The ionisation energy of SiC (zinc blende) is to be brought to 5.77 eV, within 0.01 eV, by choice of the thickness of a hydrogen-capped film with (110) faces. Runs at several settings are calculated with HSE06@PBE in GPAW. All structures had been relaxed beforehand, with r2SCAN. No settings other than 4.6, 6.2, 7.7 and 9.2 Å are accessible for the runs.

The first run is made at 7.7 Å, and 5.70 eV is obtained.

Too low a value is found, but one run does not show the direction. A second run at 6.2 Å gives 5.77 eV.

Since the tolerance is satisfied, the search stops at this point, after two runs.